**The Grüneisen parameter of FeS2 (Pa-3) versus the pressure, and where it meets the target**

Here the goal is a Grüneisen parameter of 1.357 for FeS2 (Pa-3), within 0.009, and the setting to vary is pressure. All runs use PBEsol in VASP. Settings other than 0, 5, 10, 15 and 20 GPa could not be run, so only those values are covered.

I began at 20 GPa and got 1.323. With the first run at the end of the range already too low, the search could only move one way. Running 15 GPa gave 1.358. That matches 1.357 within tolerance, so the search is done.